In this section, the pressure was sought at which the density of states near the Fermi level of NiAgAsCl (R3m) reached 0.485 states/eV per atom to within 0.020 states/eV per atom. The runs were made with r2SCAN in VASP 6.6.1. Relaxation of the crystal structures had been carried out earlier, with PBEsol. Only the settings 0, 5, 10 and 20 GPa were open to calculation.

The first run, at 0 GPa, gave 0.663 states/eV per atom. The first run used the extreme setting at one end of the available range, and its value was already too high. Only settings on one side of it could therefore bring the value down, and the next run used 10 GPa, which gave 0.518 states/eV per atom.

Since the last step had moved toward the target without reaching it, the search went on to 20 GPa. This gave 0.436 states/eV per atom. No setting met the tolerance. The target of 0.485 states/eV per atom fell between the results for the adjacent settings 10 GPa and 20 GPa, of which 10 GPa came closer with 0.518 states/eV per atom. Linear interpolation placed the target at about 14.0 GPa.